The question is at what pressure the volume per atom of ZrAg2WS4 (P3m1) reaches 18.06 Å³, to within 0.02 Å³. It is answered by calculations with PBE+D3(BJ) in VASP. Runs can only be done at 0, 0.5, 1 and 1.5 GPa. Nothing in between is available.

We begin at 0 GPa, which gives 18.16 Å³. Because pressure lowers the volume per atom, and the current value is too high, 0.5 GPa is the setting to try next. It gives 18.05 Å³. Inside the tolerance, so no further runs are needed. Two runs in all. An interpolation between the runs suggests that 18.06 Å³ itself would come at roughly 0.455 GPa.